**Search among crystals with the Heusler structure for a target density**

Target: a density of 9.441 g/cm³, within 0.200 g/cm³. Candidates: 11 crystals with the Heusler structure. Method: PBEsol in GPAW, one candidate per run. The following table lists the candidates with their mean atomic masses, which are known beforehand.

| candidate | mean atomic mass (u) |
|---|---|
| Ru2ReSi | 104.1 |
| InNi2Ge | 76.2 |
| MnGaPt2 | 128.7 |
| AlNi2Ru | 61.4 |
| MnPd2Ge | 85.1 |
| LiSc2Co | 38.9 |
| MnAlCd2 | 76.7 |
| NiCu2Sb | 76.9 |
| TaAlRu2 | 102.5 |
| LiTaRu2 | 97.5 |
| Lu2MgAl | 100.3 |

For crystals with the Heusler structure, earlier results indicate that a higher mean atomic mass mostly goes with a higher density. The next candidate is chosen on this basis.

The search starts with LiSc2Co, which gives 4.028 g/cm³. Below target. Next is MnPd2Ge, with a higher mean atomic mass (85.1 u). Result: 9.836 g/cm³. From a straight line through the two most recent results, the target lies at a mean atomic mass of about 82.0 u. The next run is therefore NiCu2Sb (mean atomic mass 76.9 u), giving 9.307 g/cm³. This meets the target of 9.441 g/cm³, so the search ends with this crystal after three runs.